Using PBE in SIESTA 5.4.2, we look for the strain along [110] under uniaxial stress at which the mean nearest-neighbour distance of NiAs2 (fluorite) equals 2.5526 Å to within 0.0005 Å. Keep in mind that calculations are available only at 0, +0.5, +1 and +1.5 %, so the answer has to be one of these settings.

Starting at +0.5 %, we find 2.5502 Å.

The result falls short of the target. A second point is needed to see the trend, and at +1 % we find 2.5473 Å.

Drawing a straight line through the last two results, we expect the target at about +0.09 %. The nearest setting we can use is 0 %, and it gives 2.5528 Å.

The target is met within the tolerance, and the search is complete.